### The product of resistivity and mean free path of crystals with the fcc structure and a search for a target value

Using PBE in GPAW, I calculate the product of resistivity and mean free path of one candidate at a time until one of 9 crystals with the fcc structure reaches 6.24 ×10⁻¹⁶ Ω m², within 0.20 ×10⁻¹⁶ Ω m².

The following table lists the Fermi velocity for every candidate, as known from earlier calculations.

```
candidate  mean Fermi velocity (×10⁵ m/s)
Zr                                    4.8
K                                     8.1
Ag                                   13.9
Sn                                   14.5
Li                                    8.0
Re                                    7.2
Ru                                    6.7
Cu                                   10.9
Hf                                    4.4
```

Among crystals with the fcc structure, a higher Fermi velocity mostly goes with a larger product of resistivity and mean free path, as earlier results show. This tells me which candidate to try.

My first calculation is for Cu, and it gives 6.79 ×10⁻¹⁶ Ω m². That is too high, so I turn to a crystal with a lower Fermi velocity: K, whose Fermi velocity is 8.1 ×10⁵ m/s. It gives 22.04 ×10⁻¹⁶ Ω m². The rule of thumb fails for K: its result lies further from the target. So the Fermi velocity is only part of the picture, and I keep searching. Since the value is too high, I choose a crystal with a lower Fermi velocity, namely Hf at 4.4 ×10⁵ m/s. Its result is 6.37 ×10⁻¹⁶ Ω m². That matches the target of 6.24 ×10⁻¹⁶ Ω m², and I stop after three runs.